The minimum direct gap should be 2.255 eV, within 0.100 eV. Candidates: 11 crystals that contain cadmium, calculated in turn with HSE06 in the unnamed plane-wave code. Before the calculations, each structure was relaxed using PBEsol.

Candidates with their known mean atomic mass:

```
candidate,structure,mean atomic mass (u)
GaInCdO4,R3m,51.6
CdCu2SnS4,I-4,60.8
Ca5CdO6,Cm,34.1
CdCu2SiTe4,I-42m,97.2
Zn2Cd2TeS3,P3m1,72.4
CdSe,wurtzite,95.7
Mg2CdHg3O6,C2/m,71.6
ZnCd3HgTe5,Cm,124.1
Mg3CdO4,Pm,31.2
Mg2ZnCdO4,P4mm,36.3
CdHgTeSe,R3m,129.9
```

For crystals that contain cadmium, earlier results link mean atomic mass and minimum direct gap: where the mean atomic mass is higher, the minimum direct gap is mostly smaller. This sets the order of the search.

The search starts at Mg3CdO4, which gives a minimum direct gap of 3.280 eV. Too high, so a crystal with a higher mean atomic mass is next: CdCu2SnS4 (mean atomic mass 60.8 u). It gives 0.972 eV. A linear estimate puts the target at a mean atomic mass of about 44.3 u. GaInCdO4 comes nearest with 51.6 u and yields 2.248 eV. This crystal is the one that was looked for, and the search ends.